This search finds the biaxial strain in its plane that brings the ionisation energy of SnS2 (single layer) to 7.32 eV, with a tolerance of 0.01 eV. All runs were done with SCAN in VASP 6.6.1. Only the settings 0, +1, +2 and +3 % can be used here, so any value in between has to be judged from these runs.

At +1 %, the result is 7.19 eV. Since the value is too low and one run says nothing about direction, we add a run at 0 %, which yields 7.12 eV. A linear estimate from the last two runs puts the target near +2.9 %. We run at +3 %, the closest available setting, and get 7.32 eV. That result is close enough to the target, and the search ends.

The table below lists all runs described above, in the order in which they were made.

```
strain (%)	ionisation energy (eV)
1	7.19
0	7.12
3	7.32
```